# Band gap of AgCNO (Cmcm) as a function of pressure

At which pressure does the band gap of AgCNO (Cmcm) reach 1.44 eV, within 0.02 eV? This is determined by calculations with PBEsol+D3 in SIESTA 5.4.2. The crystal structures had been relaxed with r2SCAN+D3(BJ) before these calculations. No settings other than 0, 2, 4, 6 and 8 GPa were considered in the calculations.

The value obtained in the first run, at 0 GPa, is 1.87 eV. A value that was too high was obtained in the first run, which used one of the two extreme settings. The remaining candidates all lay on one side, and 4 GPa was taken next. The result was 1.52 eV. The last step was in the right direction but insufficient, so the search is continued at 6 GPa, where 1.44 eV is obtained. The target 1.44 eV is thereby reached within the tolerance, and no further runs were made.